**A target elastic constant C33 among crystals that contain indium**

The search covers 11 crystals that contain indium. Target: an elastic constant C33 of 413.2 GPa, within 10.0 GPa. Each candidate is calculated in turn, with SevenNet-0 in SevenNet.

Earlier calculations supply the volume per atom for each candidate. The table below gives them.

```
candidate          volume per atom (Å³)
InBPN (P3m1)                     14.040
AlGaInN3 (I4mm)                  11.281
InAg5AsO6 (P312)                 13.923
GaIn2As3 (P3m1)                  27.712
InNi2AuBi (P3m1)                 18.865
Al4InBN6 (P3m1)                  10.704
Sc3InN4 (P4/mmm)                 11.820
ZnCrInFe (P4mm)                  14.861
InNiPd (P4/nmm)                  16.203
AlGa2In2As5 (R3m)                26.055
LiInSn2O6 (R3)                   12.427
```

The choice is guided by earlier results for crystals that contain indium. There, a larger volume per atom usually means a lower elastic constant C33.

LiInSn2O6 is calculated first. It gives 150.8 GPa.

This undershoots. The search turns to Al4InBN6, whose volume per atom is smaller at 10.704 Å³. The result is 414.4 GPa.

This is the crystal sought. The search ends.